## Finding a target electron affinity among films with (010) faces that contain selenium

Finding which of the 8 films with (010) faces that contain selenium has an electron affinity of 4.101 eV, within 0.050 eV, meant calculating the candidates one after the other, which I did with r2SCAN in the unnamed code. The crystal structures themselves had been relaxed beforehand with PBE.

The table below lists the band gap of each candidate, taken from earlier calculations.

| candidate | crystal structure | film | band gap (eV) |
|---|---|---|---|
| CdHg4TeSe4(010) | Imm2 | 9.0 Å | 0.786 |
| Nb2Se3(010) | P2_1/m | 3.4 Å | 0.166 |
| Cd5Te4Se(010) | R3m | 9.3 Å | 1.728 |
| ZnCd3Se2S2(010) | Cm | 10.4 Å | 1.871 |
| K6Au6Ge3Se8S4(010) | – | 10 Å, S at the surface | 1.830 |
| K2Au2GeSe4(010) | Fddd | 10.5 Å | 1.737 |
| K6Au6Ge3Te4Se8(010) | – | 10 Å, Te at the surface | 1.557 |
| Zn4Te2SeS(010) | Cm | 10.4 Å | 2.229 |

Since earlier results for films with (010) faces that contain selenium show that a larger band gap mostly comes with a smaller electron affinity, I let this guide the choice.

The first candidate was K6Au6Ge3Se8S4(010), with an electron affinity of 3.506 eV. To bring the value up, the next candidate needed a smaller band gap, so I took CdHg4TeSe4(010) (0.786 eV), which gave 4.688 eV. To bring the value down, the next candidate needed a larger band gap, so I took K6Au6Ge3Te4Se8(010) (1.557 eV), which gave 3.697 eV. We have now finished three runs without finding a suitable crystal. Taken together, the search rule and the results suggest a band gap somewhere between 0.786 eV and 1.557 eV, with 4.101 eV as the value we were after, but there is no candidate left to try in that range. For reference, the closest value came from K6Au6Ge3Te4Se8(010), which gave 3.697 eV.